The question is at which biaxial strain in the (0001) plane the volume per atom of LaZnNi2 (P6_3/mmc) reaches 16.1 Å³, within 0.1 Å³. I approached it with PBEsol calculations in VASP. The available settings are limited to -2.4, -1.2, 0, +1.2 and +2.4 %, so the answer has to be taken from among these.

At 0 %, the calculation gives 15.7 Å³. Because stretching a crystal usually gives it more volume, and the current value is too low, the appropriate next step is +2.4 %. The run there gives 16.1 Å³. This lies within the tolerance, so the search ends here.